At which strain along the line at right angles to a shortest lattice vector under uniaxial stress does the ionisation energy of CrClO (single layer) equal 6.82 eV, within 0.01 eV? The question is answered by LAK calculations in VASP 6.6.1. The crystal structures were relaxed beforehand with r2SCAN, a different method from the one used for these values. The setting can take only the values -1, -0.5, 0, +0.5 and +1 %, and no others are available for calculation.

At +0.5 %, the first run yields 6.79 eV. Since the value is too low and its dependence on the setting is not yet known, a further run is made at 0 %. It gives 6.75 eV. Drawing a straight line through the two latest results gives about +0.88 % for the target. The run is made at +1 %, the nearest available setting, and yields 6.82 eV. As this is within the tolerance of the target value, no further runs were made. The search required three runs.